Target for this search: a formation energy of −3.0872 eV/atom, within 0.1000 eV/atom, among 12 crystals that contain hafnium. The candidates are calculated one by one with MACE-MPA-0 in MACE 0.3.16.

From previous calculations, the following values of the volume per atom are known for the candidates.

```
candidate	structure	volume per atom (Å³)
HfRu	CsCl type	17.1
Zr2HfCN2	I4/mmm	12.3
ZrHf2GeO8	Amm2	11.3
ZrHfNiP	P2_1/m	16.4
HfSiN2O	P2_1	15.6
Hf5NbC4	P-3m1	15.0
ZrHfTiN3	C2/c	11.3
Zr2HfSiO8	Amm2	11.2
BaSrHfNbO6	P4_2/mmc	14.3
ZrHfTiNbO8	Pm	11.3
Hf2Ti2N3	R3m	12.0
Zr4Hf3Ge	Pmm2	21.8
```

Previous results for crystals that contain hafnium point to a common tendency, namely that a larger volume per atom mostly accompanies a higher formation energy. This informs the choice.

First, ZrHfTiN3 was calculated, giving −1.7515 eV/atom. The value lies above the target. The next calculation was for Zr2HfSiO8, which has a smaller volume per atom (11.2 Å³), and the result was −3.1719 eV/atom. The result matches the target of −3.0872 eV/atom, so this is the crystal that was looked for. The search took two runs.